We looked for the pressure that brings the mean nearest-neighbour distance of ReMoSe4 (P-6m2) to 2.5138 Å, with a tolerance of 0.0009 Å, using r2SCAN+D3(BJ) in VASP. Our choice was restricted to the settings we could actually run, which were 0, 1.5, 3, 4.5 and 6 GPa.

At 0 GPa, the result is 2.5191 Å.
Since pressure usually brings the atoms closer together and our value was too high, it made sense to try 3 GPa next. That run gave 2.5092 Å.
From a straight line through the last two runs we expect the target at about 1.6 GPa. The nearest setting is 1.5 GPa, giving 2.5139 Å.
That lies within the tolerance of the target, so no more runs are needed.